The question is at which pressure the longitudinal speed of sound of KTaO3 (cubic perovskite) reaches 7.47 km/s, within 0.02 km/s. We answer it with PBEsol calculations in Quantum ESPRESSO. Any run has to use one of 0, 2, 4 and 6 GPa. Settings in between are not available.

The first run, at 6 GPa, gives 7.57 km/s. The first run used an end of the available range and gave a value above the target. Only settings on one side remain, so 2 GPa is run next. It gives 7.42 km/s. A linear estimate through the last two runs points to about 3.3 GPa. We run the nearest setting, 4 GPa, and obtain 7.50 km/s. The two neighbouring settings 2 GPa and 4 GPa give results on either side of 7.47 km/s, and both are outside the tolerance. 4 GPa is the nearer of the two, with 7.50 km/s. If we connect the two results with a straight line, it meets 7.47 km/s at about 3.2 GPa.